**Screening point defects in crystals that contain phosphorus for a given change in volume per atom**

The aim is to find, among 14 point defects in crystals that contain phosphorus, a crystal whose change in volume per atom is 3.47 % to within 0.20 %. The change in volume per atom was computed with GFN1-xTB in tblite, one candidate at a time.

The following table lists the distance to the site's neighbours of each candidate, taken from earlier calculations.

| candidate | crystal structure | defect | mean distance to neighbours (Å) |
|---|---|---|---|
| GaIn2P3 | P3m1 | Mg-doped, cell of 24 atoms | 2.470 |
| Ga3As2P | P3m1 | 25% Bi, +0.5% biaxial strain in the (0001) plane | 2.718 |
| Ga2InP3 | Cm | 11.1% Mg, −3.6% biaxial strain in the (11-20) plane | 2.402 |
| GaIn4As3P2 | R3m | 25% Te | 2.864 |
| Ga4SbAsP2 | P3m1 | Se-doped, cell of 32 atoms | 2.587 |
| Ga4As3P | Amm2 | Te-doped, −1.5% biaxial strain in the (001) plane, cell of 32 atoms | 2.713 |
| Al4InAs2P3 | Imm2 | Ge-doped, cell of 30 atoms | 2.537 |
| Al2Ga3As2P3 | R3m | Si-doped, cell of 30 atoms | 2.354 |
| AlGaAsP | Pmm2 | 25% Se | 2.548 |
| Al4GaP5 | R3m | Cd-doped, cell of 30 atoms | 2.688 |
| Al2Ga2As3P | R3m | Zn-doped, cell of 32 atoms | 2.514 |
| Al5AsP4 | R3m | S-doped, cell of 40 atoms | 2.420 |
| AlInAsP | R3m | Zn-doped, cell of 28 atoms | 2.511 |
| In7As2P5 | R3m | 20% Sn | 2.822 |

Earlier results for point defects in crystals that contain phosphorus show that those with a larger distance to the site's neighbours mostly have a larger change in volume per atom. We use this to guide the choice of candidates.

Starting with Zn-doped AlInAsP, we obtain a change in volume per atom of -0.18 %. The value lies below the target. A crystal with a larger distance to the site's neighbours is therefore next: In7As2P5 with 20% Sn, whose distance to the site's neighbours is 2.822 Å. It gives 3.59 %. This crystal satisfies the target of 3.47 %, which ends the search.